### Which biaxial strain in the (0001) plane gives Ge2Sb2Te5 (P-3m1) the wanted minimum direct gap

The aim is to find the biaxial strain in the (0001) plane at which the minimum direct gap of Ge2Sb2Te5 (P-3m1) comes to 0.25 eV, within 0.01 eV, using LDA (VWN) calculations in FLEUR. Structures used here come from an earlier relaxation with rVV10. Calculations can be carried out only at the following settings: -1.2, 0, +1.2 and +2.4 %.

The search starts at 0 %, which gives 0.33 eV. Since the value is too high and a single run gives no direction, a second run follows at -1.2 %, giving 0.38 eV. A straight line through the last two runs reaches the target at about +1.9 %. The nearest available setting is +2.4 %, which gives 0.25 eV. This is within the tolerance of the target, and the search ends.

All runs described above are listed below in the order in which they were made.

<table>
<tr><th>strain (%)</th><th>minimum direct gap (eV)</th></tr>
<tr><td>0</td><td>0.33</td></tr>
<tr><td>-1.2</td><td>0.38</td></tr>
<tr><td>2.4</td><td>0.25</td></tr>
</table>